## Search among crystals of space group R3 that contain sulfur for a specified value of the band gap

Among 8 crystals of space group R3 that contain sulfur, the one with a band gap of 2.54 eV, within 0.03 eV, is sought. The band gap is calculated for one candidate at a time with PBEsol in VASP 6.6.1. The formation energy of each candidate, known from earlier calculations, is listed in the following table.

| candidate | formation energy (eV/atom) |
|---|---|
| ZnCd5Se4S2 | -0.5951 |
| CaTiSb2S6 | -0.9153 |
| Ni4P3S5 | -0.4444 |
| Ni4Sb3S5 | -0.3587 |
| Mg6TeSeS4 | -1.2640 |
| Li2TaOsS6 | -0.6712 |
| Na2TaNbS6 | -0.9188 |
| Li2MoGeS6 | -0.6012 |

For crystals of space group R3 that contain sulfur, a higher formation energy has been found in earlier results to go mostly with a smaller band gap, and the selection was guided accordingly.

For Li2MoGeS6, the first candidate, the band gap is calculated to be 0.00 eV. As the value falls short of the target, a candidate with a lower formation energy is chosen, namely Mg6TeSeS4 (-1.2640 eV/atom), which yields 2.56 eV. This is within the tolerance of the target, 2.54 eV, and this crystal is therefore identified as the one sought. The search ended after two runs.